## Search over biaxial strain in the (001) plane for a target density of Sn5PbO6 (P4mm)

Using VASP 6.6.1 with rev-vdW-DF2, we change the biaxial strain in the (001) plane for Sn5PbO6 (P4mm) until its density lies within 0.010 g/cm³ of 6.653 g/cm³. Calculations are limited to the settings -1.5, 0, +1.5 and +3 %.

Starting point: 0 %, giving 6.755 g/cm³.

The current result is too high. Because stretching a crystal usually lowers its density, the step goes to +3 %. It gives 6.557 g/cm³.

A straight line through the last two runs reaches the target near +1.5 %. The nearest available setting is +1.5 %, which gives 6.650 g/cm³.

The result is close enough to 6.653 g/cm³, and the search ends here.

Below are the runs described above, in order of execution.

```
strain (%)  density (g/cm³)
0                     6.755
3                     6.557
1.5                   6.650
```